# How to find the biaxial strain in the (001) plane that gives Al5B2P7 (Imm2) a wanted effective hole mass

At which biaxial strain in the (001) plane does the effective hole mass of Al5B2P7 (Imm2) reach 0.399 mₑ, within 0.002 mₑ? We answer this with calculations using mBJ in VASP 6.6.1. The geometry of each crystal comes from an earlier relaxation with PBEsol, a separate method. Runs are available at -1.5, 0, +1.5 and +3 % and at no other settings.

To begin, we try 0 %. The result is 0.404 mₑ.
The value is above the target, but a single run does not show the direction. A second run at +1.5 % gives 0.392 mₑ.
No setting reaches the target within the tolerance. The target of 0.399 mₑ lies between the results for the neighbouring settings 0 % and +1.5 %, but neither result is close enough. The closest is 0 %, with 0.404 mₑ. A straight line between the two results reaches the target at about +0.6 %.